The aim is to find, by calculation with PBEsol in GPAW, the biaxial strain in the (001) plane for which the mean nearest-neighbour distance of NiIrGe2 (Pmn2_1) equals 2.404 Å within 0.001 Å. Calculations are available at -2, -1, 0, +1 and +2 % and at no other settings.

We begin at +1 %, where the calculation yields 2.408 Å. The value so far is too high. Since stretching a crystal usually moves its atoms apart, the next setting is −1 %, which gives 2.400 Å. According to a straight line through the two most recent results, the target lies at about 0.0 %. Since the nearest setting available is 0 %, the next run is made there and gives 2.404 Å. This lies within the tolerance of the target, and the search ends after three runs.